The target is a pressure of 1.9 GPa for TlBiS2 (R-3m), to within 0.2 GPa. Runs with PBEsol in the unnamed plane-wave code at different values of the isotropic strain are used to locate it. Only the settings -3, -2.4, -1.8, -1.2 and -0.6 % were available for the runs.

A first calculation at -1.8 % gives a value of 2.9 GPa. Because compressing the lattice raises the pressure, a result that is too high tells us which side of the range to try next. We therefore choose -1.2 % and obtain 1.9 GPa. This is within the tolerance of the target, so the search ends here.